For InSe (C2/m) I wanted the number of layers at which the band gap reaches 1.235 eV, within 0.020 eV. I searched for it with PBE+D3 calculations in GPAW. I took the crystal structures as relaxed with PBE+D3(BJ) and did not relax them again. The available settings are 1, 2, 3 and 4 layers. No runs are possible between or beyond these values.

My first run was at 2 layers. It gave 1.465 eV.

The value is too high, and one run alone does not show the direction. A second run at 1 layer gave 1.720 eV.

This took the value further from the target. I went the other way, to 3 layers, and got 1.342 eV.

Since the last step helped but fell short, I moved on to 4 layers, which gave 1.240 eV.

Since this lies within the tolerance, no further runs were needed. The search took four runs in total.

Here is the complete list of runs, in the sequence in which I made them:

```
layers  band gap (eV)
2               1.465
1               1.720
3               1.342
4               1.240
```